**Finding the right pressure for the density of Si7Ge3Sn4 (R3m)**

Which pressure puts the density of Si7Ge3Sn4 (R3m) at 4.42 g/cm³, allowing 0.01 g/cm³ either way? Runs with MACE-MPA-0 in MACE provide the answer. The calculations could be run only at 0, 1.5, 3 and 4.5 GPa.

A first run at 0 GPa returns 4.24 g/cm³. So far the value is too low. Physics tells us that pressure raises the density. That points the search toward 1.5 GPa. The run there gives 4.34 g/cm³. By a linear estimate, the target lies near 2.7 GPa. The next run uses the closest setting, 3 GPa. It returns 4.42 g/cm³. It lies within the tolerance of the target. No further run is needed.